# Finding the strain along [0001] under uniaxial stress that gives TiMoSe4 (P-6m2) a desired transverse strain

At which strain along [0001] under uniaxial stress does the transverse strain of TiMoSe4 (P-6m2) come to −0.10 %, within a tolerance of 0.01 %? To answer this, a series of PBE+D3(BJ) calculations was run in VASP. Calculations are available only at -1.5, -0.75, +0.75 and +1.5 %, so the answer can be given only in terms of these settings.

The first setting tried is −1.5 %, which gives 0.12 %. The value obtained so far is too high, and since a crystal that is stretched in one direction usually shrinks across it, the next run was placed at −0.75 %, which gave 0.06 %. From a straight line through the last two results, the target should be reached at about +1.25 %, and the run at the nearest available setting, +1.5 %, yields −0.10 %. No further calculation is required, as this result already lies within the tolerance.